### The band gap of MgTe (wurtzite) as a function of thickness of a film with (10-10) faces

At which thickness of a film with (10-10) faces does MgTe (wurtzite) reach a band gap of 3.53 eV, within 0.02 eV? We answer this with r2SCAN calculations in VASP. We can run at 4, 7.9, 11.9 and 15.8 Å only.

At 15.8 Å, the first result is 3.06 eV. Since the opening run used a limiting setting and its value was too low, only one side is left to try. Running 11.9 Å next gives 3.08 eV. That moved toward the target without reaching it. Further on, 7.9 Å gives 3.11 eV. Going further in the same direction, 4 Å returns 3.52 eV. The target of 3.53 eV is thus met within the tolerance after four runs.